This search covers 10 films that contain gallium. The aim is an ionisation energy of 5.470 eV, within 0.060 eV, calculated with HSE06@PBE in GPAW, one crystal after another. Before these calculations, another method, PBEsol, relaxes the crystal structures. The table lists the band gap of every candidate, taken from earlier calculations.

```
candidate	crystal structure	film	band gap (eV)
GaIn4AsP4(010)	Cm	4.1 Å	2.3
SrLaGaO4(100)	I4mm	9.6 Å	4.1
AlGaIn2As4(010)	Cm	6.2 Å	0.9
GaInN2(010)	–	12 Å, In at the surface	1.4
Ga5SbAs4(010)	Cm	8.1 Å	1.5
Al5GaN6(10-10)	P31m	9.4 Å	4.1
AlGaIn2O6(11-20)	R-3	7.9 Å	2.9
GaAlN2(11-20)	P3m1	4.7 Å	2.8
Ga2AsP(110)	I-42d	17.7 Å	1.6
AlGaInAs3(11-20)	P3m1	6.2 Å	0.9
```

The choice follows a trend from earlier results: in films that contain gallium, the band gap and ionisation energy mostly rise together, so a larger band gap points to a higher ionisation energy.

Al5GaN6(10-10) goes first, with an ionisation energy of 6.767 eV.

Since the value is too high, we try Ga2AsP(110), which has a smaller band gap (1.6 eV). Result: 5.474 eV.

This crystal is the one the search looks for, so it stops here.